## Finding the biaxial strain in the (0001) plane that gives CdZnS2 (P3m1) the wanted in-plane stress

We look for the biaxial strain in the (0001) plane that gives CdZnS2 (P3m1) an in-plane stress of 1.405 GPa, within 0.300 GPa. Each run is an AM05 calculation in Quantum ESPRESSO 7.5. Pick the setting from this list: -2.4, -1.2, +1.2 and +2.4 %. Other values cannot be run.

We start at −1.2 %. The result is −1.364 GPa. With +2.4 % we get 2.541 GPa. We chose this setting because the last value was too low and more stretching needs more tensile stress. We draw a straight line through the last two results. It meets the target at about +1.4 %. We run at +1.2 %, the closest setting we have, and get 1.330 GPa. The result is within the tolerance. The search is done.